Which of 13 crystals of space group I-42m has a net spin moment per atom of 0.452 μB, within 0.020 μB? To answer this, the net spin moment per atom was calculated one candidate at a time using PBEsol in GPAW.

From earlier calculations, the density of states near the Fermi level is available for every candidate, as shown in the following table.

```
candidate   DOS within 0.2 eV of the Fermi level (states/eV per atom)
CoCu2SnSe4                                                       0.51
MnAg2GeTe4                                                       0.38
InFe2AgTe4                                                       0.88
FeCu2SnS4                                                        0.40
MnCu2PbS4                                                        0.34
BaCaRu2O6                                                        0.58
CoCu2SnS4                                                        0.46
MnCu2SnSe4                                                       0.22
FeAg2GeTe4                                                       0.79
Cu2SiO4                                                          0.53
SrRu2PbO6                                                        0.56
FeCu2SnSe4                                                       0.45
Tl2NiSnTe4                                                       0.81
```

Earlier results for crystals of space group I-42m show that those with a higher density of states near the Fermi level mostly have a smaller net spin moment per atom, and this trend was used to guide the choice of candidates. The search begins with InFe2AgTe4, for which the calculation gives 0.000 μB. Since the result is too low, I chose a crystal with a lower density of states near the Fermi level next, namely FeCu2SnSe4 (0.45 states/eV per atom), and it gives 0.455 μB. This meets the target: FeCu2SnSe4 gives 0.455 μB, after two runs in total.